### Search over share of Cl replaced by Br for a chosen formation energy of SrCaCl4 (R-3m)

At which share of Cl replaced by Br does the formation energy of SrCaCl4 (R-3m) come to −2.4518 eV/atom, within 0.0200 eV/atom? This was answered with PBE calculations in VASP. Runs were possible only at 0, 25, 50, 75 and 100 %.

Run 1 was made at 100 % and gave −2.1367 eV/atom. Since the opening run sat at the edge of the available settings and came out too high, only one direction was left to search. 75 % followed and returned −2.2005 eV/atom. The value approached the target without reaching it, so 50 % was tried next. It returned −2.2740 eV/atom.

The result moved toward the target but fell short. A run further on, at 25 %, gave −2.3529 eV/atom. The direction was right, the step too small. The next run, at 0 %, gave −2.4420 eV/atom. That met the target of −2.4518 eV/atom within the tolerance, which closed the search.